Using VASP 6.6.1 with HSE06, we searched for the biaxial strain in the (0001) plane that brought the band gap of Sr2TlAsI2 (P-6m2) to 0.80 eV, within a tolerance of 0.01 eV. The crystal structures had been relaxed with PBE before these calculations. Only the settings 0, +0.75, +1.5 and +2.25 % were available for the calculations.

The starting point was +2.25 %, with a result of 0.88 eV.

With the first result too high at an end of the available range, all remaining candidates lay on a single side. +0.75 % was tried next and gave 0.77 eV.

A linear estimate based on the last two runs gave about +1.16 %, and the next calculation was made at the nearest setting, +1.5 %. It gave 0.82 eV.

No available setting met the target. The target of 0.80 eV lay between the results for +0.75 % and +1.5 %, which are neighbouring settings, but neither result fell within the tolerance. The closest was +1.5 %, with 0.82 eV. Linear interpolation between the two results placed the target at about +1.20 %.